At which pressure the band gap of ZnGeO2 (C2/m) reaches 1.12 eV, within 0.01 eV, is determined below by a series of rev-vdW-DF2 calculations in VASP 6.6.1. The available runs are restricted to the settings 0, 1.5, 3, 4.5 and 6 GPa.

The first run, at 0 GPa, gives 0.87 eV. Because the initial run was made at the extreme setting and its value was too low, the search could continue in one direction only. At 1.5 GPa the value is 0.94 eV. A linear estimate from the last two runs places the target near 5.4 GPa. The closest setting available, 6 GPa, yields 1.12 eV. The target of 1.12 eV is reached at 6 GPa, where the result is 1.12 eV, after three runs.